A screen of crystals of space group Cmm2 for a chosen Young's modulus

We screened 10 crystals of space group Cmm2 for a Young's modulus of 195.3 GPa, within 9.0 GPa, by calculating one candidate at a time with SevenNet-l3i5 in SevenNet.

The following table lists the candidates together with their mean nearest-neighbour distance, taken from earlier calculations.

```
candidate	mean nearest-neighbour distance (Å)
Mg2BiSb3O12	2.0258
MnFe2Co8Ni	2.4497
Ba3Ti2SnO9	2.1346
Hf2SiGeO8	1.8889
Si2Ge3Sn2C	2.2671
ZrAg2PbTe4	2.8590
Li2VSeS	2.4458
Hf2TiNbO8	2.0438
SiGePb2O8	1.9065
MnFe2NiB2	2.1325
```

Candidates were chosen according to earlier findings for crystals of space group Cmm2, in which a larger mean nearest-neighbour distance mostly accompanied a lower Young's modulus.

For Hf2TiNbO8, calculated first, the Young's modulus came out as 217.6 GPa. The result exceeded the target, so a candidate with a larger mean nearest-neighbour distance was calculated next. For MnFe2NiB2, with 2.1325 Å, the result was 265.9 GPa. Against the expected tendency, MnFe2NiB2 gave a value further from the target. The mean nearest-neighbour distance was therefore not the only factor, and the search went on. To lower the result, we selected Si2Ge3Sn2C, whose mean nearest-neighbour distance of 2.2671 Å was larger, and obtained 67.9 GPa. A linear estimate based on the last two results gave a mean nearest-neighbour distance of about 2.1805 Å. The candidate Ba3Ti2SnO9, with 2.1346 Å, was closest and resulted in 200.2 GPa. This crystal was therefore identified as the one sought, and the search ended after four runs.